### Choosing the biaxial strain in the (0001) plane at which PbBi4Te7 (P-3m1) attains a required volume per atom

For PbBi4Te7 (P-3m1), which biaxial strain in the (0001) plane gives a volume per atom of 31.17 Å³, within 0.03 Å³? We answer this with calculations in UPET 0.3.1, using PET-OMAD-S+D3(BJ). The choice of settings is limited to -1.5, -0.75, 0 and +0.75 %, and no further values can be calculated.

A first calculation at 0 % yields 31.58 Å³. The value so far is too high. Since stretching a crystal usually gives it more volume, the next setting to try is -1.5 %, which gives 31.18 Å³. At -1.5 %, with 31.18 Å³, the target of 31.17 Å³ is met. This took two runs.